Sought: which of 11 crystals that contain tin has a maximum zone-centre phonon frequency without LO shift of 1161 cm⁻¹, within 30 cm⁻¹. The maximum zone-centre phonon frequency without LO shift is calculated with SevenNet-0 in SevenNet 0.13.0, one candidate at a time. Listed below is the mean atomic mass of each candidate, known beforehand.

```
candidate    structure  mean atomic mass (u)
BaTi2SnO6        Fm-3m                    45
Si10GeSn            Cm                    39
Y2PtSnO6           R-3                    59
Ag2AuSn3      P6_3/mmc                   128
BaAl2SnO6        I-42m                    41
ZrGe2SnO6         I4mm                    45
MnAu2Sn        Heusler                   142
Cs2Sn2BrCl5     I4/mmm                    76
MgAuSn          P6_3mc                   113
Si3SnO8             C2                    28
TiCu2SnO6           R3                    39
```

Among crystals that contain tin, a higher mean atomic mass has mostly gone with a lower maximum zone-centre phonon frequency without LO shift in earlier results. The choice is guided by this.

A first calculation, for Ag2AuSn3, gives 138 cm⁻¹. The value lies below the target. A lower mean atomic mass is therefore sought, and Si3SnO8, at 28 u, gives 1143 cm⁻¹. With this, a crystal matching the target of 1161 cm⁻¹ is identified. The search ends here.